Question: which of these 13 crystals of four elements reaches a band gap of 2.6 eV, within 0.2 eV? I answer it by calculating candidates one by one with HSEsol in the unnamed code. I did not relax the structures again, as this had been done beforehand with r2SCAN.

Known in advance is the mean atomic mass of each candidate, as follows.

```
candidate,structure,mean atomic mass (u)
Y2ZrSiO7,Cm,37
Y2HfSiO7,Cm,45
Al2In2As3P,Pmm2,67
Cu2ZnSnS4,I-4,55
Y2TiSiO7,Cm,33
Zr2HfGeO8,Amm2,47
TaCu3Se2S2,Cmm2,74
ZrTaAlC,P-6m2,78
Y2ScGaN4,Cm,44
AlInBiAs,R3m,106
CsLiMoS4,F-43m,52
AlIn3Au2Sb6,C222,125
In4CdSb4S,R3m,109
```

In earlier results for crystals of four elements, the band gap is mostly smaller when the mean atomic mass is higher. This tells me which candidate to try.

1. I begin with AlInBiAs and get a band gap of 0.0 eV.
2. To bring the value up I need a lower mean atomic mass, so I calculate TaCu3Se2S2 (74 u) and find 2.6 eV.

The result is within the tolerance, so this is the crystal I wanted.